We search for the pressure that brings the lattice parameter a of Al4As2PN (R3m) to 3.67 Å, within 0.01 Å, using PBEsol calculations in VASP 6.6.1. Only the settings 0, 3, 6 and 9 GPa are accessible to the calculations.

We start at 0 GPa and obtain 3.76 Å. The current value is too high, and pressure usually shortens the lattice parameters. The search therefore moves to 6 GPa, which yields 3.67 Å. The result meets the target of 3.67 Å within tolerance, so the search stops here, after two runs.